The task is to find, among 12 crystals that contain zirconium, a crystal whose Fermi velocity is 4.148 ×10⁵ m/s to within 0.200 ×10⁵ m/s. The Fermi velocity is computed with PBE in Quantum ESPRESSO, one crystal after another. Keep in mind that the geometries come from a PBEsol relaxation carried out beforehand. The mean atomic mass is already known for every candidate and is listed below.

```
candidate,structure,mean atomic mass (u)
Zr2CN,P4/mmm,52.1
ZrHf,WC type,134.9
ZrNb,P2_1/m,92.1
ZrTi2,P6/mmm,62.3
ZrAlN2,P-3m1,36.6
ZrWN2,P-6m2,75.8
ZrN,NiAs type,52.6
ZrHfCN,P3m1,73.9
ZrAgTeSe,R3m,101.4
ZrTaC,R3m,94.7
Zr2CN,R-3m,52.1
ZrN,rock salt,52.6
```

For crystals that contain zirconium, earlier results suggest a simple rule: a higher mean atomic mass usually means a lower Fermi velocity. We let this rule steer the search.

The first calculation, for ZrN (rock salt), gives 10.337 ×10⁵ m/s.

The value exceeds the target, so ZrHf, with a higher mean atomic mass of 134.9 u, comes next and gives 3.326 ×10⁵ m/s.

The result is below target, so ZrTaC, with a lower mean atomic mass of 94.7 u, is next. It gives 4.073 ×10⁵ m/s.

This crystal matches the target of 4.148 ×10⁵ m/s, and the search ends after three runs.